For Mg3Si2GeP6 (P31m), we searched for the share of Mg replaced by Zn that brings the lattice parameter c to 6.4614 Å, allowing a deviation of 0.0200 Å, using PBEsol as implemented in VASP. Runs are available at 0, 33.3, 66.7 and 100 % and at no other settings.

Beginning at 0 %, we find 6.6270 Å.

Because the first run was already at a limit of the range and came out too high, the remaining choices all fall on one side. 66.7 % was next in line and produced 6.3368 Å.

A straight line through the last two runs reaches the target at about 38 %. The nearest available setting is 33.3 %, which gives 6.4656 Å.

That result lies within the tolerance, and no further runs were needed. The search took three runs in total.

The runs are gathered below, in the same order in which they were performed.

```
share replaced (%)   c (Å)
0                   6.6270
66.7                6.3368
33.3                6.4656
```